## Finding the right pressure for a chosen mean nearest-neighbour distance in Sr2Tl2PN (Pmmm)

At which pressure does the mean nearest-neighbour distance of Sr2Tl2PN (Pmmm) reach 2.623 Å, within 0.002 Å? Calculations with PET-OMat-S in UPET can answer this. Runs were possible at a fixed set of settings only. These were 0, 0.5, 1 and 2 GPa.

At 0 GPa, the calculation gives 2.634 Å. The current value is too high. Here the physics helps, since pressure usually brings the atoms closer together. The next setting is therefore 1 GPa. It gives 2.613 Å. A straight line through the last two runs hits the target at about 0.52 GPa. The nearest available setting is 0.5 GPa. It gives 2.623 Å. That meets the target of 2.623 Å, so the search is over.

Below is a list of every run, from first to last.

```
pressure (GPa)  mean nearest-neighbour distance (Å)
0                                             2.634
1                                             2.613
0.5                                           2.623
```